Screening crystals of four elements by shear modulus

Which of 10 crystals of four elements has a shear modulus of 60 GPa, within 2 GPa? We calculate the shear modulus for one candidate at a time with SevenNet-l3i5 in SevenNet.

From earlier calculations, the mean nearest-neighbour distance of each candidate is already known, and the table below lists these values.

| candidate | mean nearest-neighbour distance (Å) |
|---|---|
| ScGa2InO6 (P-3m1) | 2.0013 |
| LaYAl2O6 (P-3m1) | 1.9598 |
| CoNiSiGe (Pmm2) | 2.3482 |
| Li2BiSbO6 (R3) | 2.0568 |
| MnCoMo2Ge2 (P3m1) | 2.4917 |
| MnFe3Co4P4 (Pm) | 2.2056 |
| MgHg3Se2S2 (R3m) | 2.6136 |
| Fe2CoNi3B6 (Amm2) | 1.9479 |
| KRu2BiO6 (Imm2) | 2.0913 |
| MgZn2HgTe4 (I-42m) | 2.7304 |

Within crystals of four elements, earlier results show the mean nearest-neighbour distances and shear moduli mostly moving in opposite directions, with a larger mean nearest-neighbour distance usually meaning a lower shear modulus. This is what guides our choice. For the first candidate, ScGa2InO6, the calculation gives 74 GPa. That is too high, so next comes a crystal with a larger mean nearest-neighbour distance: MnFe3Co4P4, whose mean nearest-neighbour distance is 2.2056 Å. It gives 59 GPa. This crystal meets the target of 60 GPa within the tolerance, which ends the search after two runs.